# Effect of strain along [010] under uniaxial stress on the band gap of ScInSi2O7 (C2)

The strain along [010] under uniaxial stress is varied until the calculated band gap of ScInSi2O7 (C2) comes within 0.01 eV of 3.47 eV. All runs use PBE in GPAW. Calculations can be carried out only at the following settings: 0, +1, +2 and +3 %.

At 0 %, the first run yields 3.51 eV. At the limit of the range the value obtained was higher than required. The search therefore moves inward to +2 %, for which the calculation gives 3.42 eV. The straight line through the two most recent points crosses the target at about +0.9 %. A run at +1 %, the nearest available setting, gives 3.47 eV. As this is within the tolerance of the target value, no further runs were made. The search required three runs.